Runs with PET-OMat-S in UPET were made to find the biaxial strain in the (0001) plane at which Sc4AlN5 (R-3m) had a density of 4.078 g/cm³, within 0.010 g/cm³. The set of settings at which runs could be made was restricted to -1, 0, +1 and +2 %.

A first calculation was made at +1 %. The result was 4.145 g/cm³.

At this point the result was too high. It is known that stretching a crystal usually lowers its density. The search therefore moved to +2 %, which gave 4.080 g/cm³.

This value was accepted as within the tolerance, which ended the search.